## Searching crystals that contain fluorine for a chosen band gap

Among 10 crystals that contain fluorine, one with a band gap of 5.2 eV within 0.2 eV is the goal. We compute the band gap candidate by candidate with PBEsol in VASP 6.6.1. Earlier calculations supply the formation energy for all candidates, and the table below lists them.

```
candidate,formation energy (eV/atom)
Mg3Br4F2 (I4/mmm),-2.1091
Zn3CdF8 (C2/m),-2.2513
NaF (rock salt),-2.7168
KSrSiO3F (P-6m2),-2.6840
BiF3 (P6_3/mmc),-2.4167
InPOF5 (C2/m),-2.3584
Mg2ScSe3F (P-6m2),-1.8030
RbNb4O5F (P4/mmm),-2.4359
CsF (rock salt),-2.6744
Tl3SiF7 (P4/mbm),-2.4524
```

Earlier results for crystals that contain fluorine show that those with a higher formation energy mostly have a smaller band gap, and this guides the choice of the next candidate.

A calculation for Tl3SiF7, the first candidate, yields 3.4 eV. Since the value is too low, the search moves to NaF, whose formation energy is lower at −2.7168 eV/atom. Its result is 6.2 eV. A linear estimate calls for a formation energy of about −2.6224 eV/atom. The nearest candidate still untried is CsF, at −2.6744 eV/atom, and its result is 5.4 eV. This matches the target of 5.2 eV, and the search stops after three runs.